In this example, runs with PET-OMat-S in UPET 0.3.1 are made at different settings of share of P replaced by Sb until the lattice parameter c of InP (wurtzite) lies within 0.0100 Å of 6.8918 Å. The setting can take only the values 0, 5.56, 12.5 and 25 %, and each run uses one of these.

The search starts at 5.56 %. The result there is 6.9396 Å. The value is above the target. Since a single point gives no direction, a second run follows at 12.5 %. It gives 6.9953 Å. That step increased the distance to the target. A run on the opposite side, at 0 %, gives 6.8963 Å. This meets the target of 6.8918 Å within the tolerance. The search is complete.

The table below lists all runs described above, in the order in which they were made.

| share replaced (%) | c (Å) |
|---|---|
| 5.56 | 6.9396 |
| 12.5 | 6.9953 |
| 0 | 6.8963 |